## Searching among crystals of space group P4/nmm that contain silver for a given elastic constant C44

Among 9 crystals of space group P4/nmm that contain silver, which one has an elastic constant C44 equal to 77.39 GPa, to within 0.60 GPa? We answer this by calculating the elastic constant C44 of candidates in turn, using PBEsol in VASP.

We begin with the formation energy of each candidate, known from previous calculations and set out below.

```
candidate,formation energy (eV/atom)
LaAgSb2,-0.777
LaAgPb2,-0.392
YAgSb2,-0.677
AgBiTeO,-0.619
CaAgTeF,-1.888
BaAgTeF,-1.996
ZrAg,-0.152
MgAgP,-0.310
SrAgTeF,-1.954
```

Earlier results for crystals of space group P4/nmm that contain silver show that those with a higher formation energy mostly have a higher elastic constant C44. We use this to guide the choice. The search opens with CaAgTeF, which gives 29.29 GPa. Too low, so a higher formation energy is wanted. We take ZrAg (−0.152 eV/atom), which yields 77.78 GPa. With this result we have found the crystal sought, and the search ends.